## Determination of the pressure that yields a target change in volume per atom in Ga5Sb4P (P4/mmm)

At which pressure does the change in volume per atom of Ga5Sb4P (P4/mmm) attain −3.731 %, within a tolerance of 0.500 %? This question is addressed by r2SCAN calculations in VASP 6.6.1. The set of settings at which runs were possible comprises 1.5, 3, 4.5 and 6 GPa and no others.

A first calculation is made at 6 GPa, giving −8.616 %. A result that is too low at the outermost setting leaves only one direction open. The subsequent run therefore used 3 GPa, for which the value was −5.130 %. The straight line through the preceding two runs meets the target at roughly 1.8 GPa. At the nearest available setting, 1.5 GPa, the result is −2.759 %. Although 1.5 GPa and 3 GPa are neighbouring settings whose results enclose the target of −3.731 %, both remain outside the tolerance. The search therefore ends without a match. The closest result, −2.759 %, belongs to 1.5 GPa, and interpolation suggests that the target would be reached at about 2.1 GPa.

The runs described above are listed below in the order in which they were carried out.

```
pressure (GPa)  change in volume (%)
6                             −8.616
3                             −5.130
1.5                           −2.759
```